Workflow record: volume per atom of SiGeO4 (P6_3mc) controlled by pressure

This search looked for the pressure that brought the volume per atom of SiGeO4 (P6_3mc) to 17.745 Å³, with a tolerance of 0.100 Å³, using PET-OMAD-S in UPET. The set of settings at which runs could be made was restricted to 0, 5, 10 and 20 GPa.

A first calculation was made at 5 GPa. The result was 18.257 Å³. Because pressure lowers the volume per atom, a result that was too high indicated which side to search next. The workflow ran 10 GPa and obtained 17.702 Å³. This met the tolerance, and no further runs were needed. In total, two runs were made. Interpolated between the runs, the setting for exactly 17.745 Å³ was about 9.61 GPa.